### Finding the biaxial strain in the (001) plane at which Cu5AgSn2 (Pmm2) reaches a target strain normal to the plane

The task is to find the biaxial strain in the (001) plane at which Cu5AgSn2 (Pmm2) has a strain normal to the plane of -1.9 %, to within 0.2 %. Each run uses PBEsol in VASP. Runs can only be done at -1.6, -0.8, +0.8 and +1.6 %. Nothing in between is available.

A first run at -1.6 % gives a value of 2.5 %. The value so far is too high. Since a crystal that is stretched in a plane usually gets thinner across it, the next run moves to +0.8 %, which gives -0.9 %. A straight line through the last two runs reaches the target at about +1.51 %. The nearest available setting is +1.6 %, which gives -1.8 %. That is close enough to the target of -1.9 %, so the search stops here after three runs.